Goal: find, among 13 crystals that contain cadmium, a crystal with a formation energy of -0.65 eV/atom, within 0.07 eV/atom. We run MACE-MPA-0 in MACE on one candidate at a time. Earlier calculations give us the mean nearest-neighbour distance for each candidate, listed here:

| candidate | structure | mean nearest-neighbour distance (Å) |
|---|---|---|
| Zn5Cd3S8 | Cm | 2.39 |
| HfCd2O4 | Pbam | 2.14 |
| LaCd2SbO6 | R-3 | 2.11 |
| SrCd2Sb2 | P-3m1 | 3.01 |
| Cd2SnO4 | Pbam | 2.16 |
| Ca3MgCdO5 | Imm2 | 2.31 |
| MgGa3InCdO8 | R3m | 2.04 |
| Cd3PbTe4 | Pm-3m | 3.13 |
| CaCd2SbP | P3m1 | 2.83 |
| Cd2B2O5 | P-1 | 1.57 |
| YCd4SbS3O | Pmmm | 2.53 |
| Mg2ZnCdO4 | Imm2 | 2.11 |
| Zn4CdSeS4 | R3m | 2.39 |

In crystals that contain cadmium, the trend from earlier results is that the formation energy is mostly higher where the mean nearest-neighbour distance is larger. We'll let that guide the choice.

1. Our first calculation is for LaCd2SbO6, and it gives -1.97 eV/atom.
2. This is too low. A crystal with a larger mean nearest-neighbour distance is next. This is CaCd2SbP, with a mean nearest-neighbour distance of 2.83 Å. It gives -0.49 eV/atom.
3. The value being too high, the search turns to YCd4SbS3O, which has a smaller mean nearest-neighbour distance (2.53 Å). Its calculated value is -0.77 eV/atom.

Think of it as a window on mean nearest-neighbour distance, from 2.53 Å up to 2.83 Å. The results so far, together with the rule behind the search, say the crystal for -0.65 eV/atom belongs in there. No candidate we still have untried is inside the window. YCd4SbS3O is the closest, with -0.77 eV/atom.